Calculations with PBEsol, carried out in VASP, are used to find the biaxial strain in the (100) plane that brings the strain normal to the plane of FeSeS (Pmn2_1) to 0.7 %, within 0.1 %. The data cover the settings -2.4, -1.2, +1.2 and +2.4 % and no others.

The search begins at -2.4 %, with a result of 1.4 %. The value so far is too high. Since a crystal that is stretched in a plane usually gets thinner across it, the next setting is -1.2 %, on the side this points to. It gives 0.7 %. That result meets the target of 0.7 % within the tolerance, so no further runs are needed.